At which strain along [0001] under uniaxial stress does the band gap of MoSe2 (R3m) reach 1.248 eV, within 0.010 eV? We answer this with calculations using HLE17 in VASP 6.6.1. The structures used here were relaxed beforehand with HSE06+D3, another method. Runs are available at -2, -1, 0, +1 and +2 % and at no other settings.

A first calculation at 0 % yields 1.153 eV. Since the value is too low and one run gives no direction, we probe at +1 %. This gives 1.199 eV.

A straight line through the last two runs reaches the target at about +2.1 %. The nearest available setting is +2 %, which gives 1.246 eV. This is within the tolerance of the target, so the search ends here after three runs.

For reference, here are all the runs from this section, in the order they were carried out.

| strain (%) | band gap (eV) |
|---|---|
| 0 | 1.153 |
| 1 | 1.199 |
| 2 | 1.246 |